Finding a crystal with a given maximum zone-centre phonon frequency without LO shift among crystals of space group R3m

This section identifies which of 10 crystals of space group R3m has a maximum zone-centre phonon frequency without LO shift of 432.42 cm⁻¹, within 20.00 cm⁻¹. We calculated candidates one by one with PET-OMAD-S in UPET. Earlier calculations provide the volume per atom for all candidates. The table lists them.

```
candidate    volume per atom (Å³)
Al5B2Sb2As5                  21.4
Zn3Pt3Sn2                    18.7
SiGePbC                      19.7
AlTlAsP                      24.9
HfSi6C7                      11.1
Nb2Ge3C5                     12.8
Al2NiCu                      13.0
Mg2ZnCd4Se7                  26.7
Ga4CdBi4S                    30.3
Si6SnPb                      23.6
```

We guided the choice by a trend seen in earlier results for crystals of space group R3m. Those with a larger volume per atom mostly show a lower maximum zone-centre phonon frequency without LO shift.

The first calculation, for SiGePbC, gives 723.99 cm⁻¹. To lower the result, we chose Mg2ZnCd4Se7, whose volume per atom is larger (26.7 Å³). This gives 305.71 cm⁻¹. A linear estimate places the target near a volume per atom of 24.6 Å³. The closest remaining candidate is AlTlAsP, with 24.9 Å³, which gives 403.41 cm⁻¹. A straight line through the last two results points to a volume per atom near 24.4 Å³. The nearest candidate left is Si6SnPb (23.6 Å³), and it gives 446.42 cm⁻¹. Its value matches 432.42 cm⁻¹ within the tolerance, so this crystal is the one we looked for.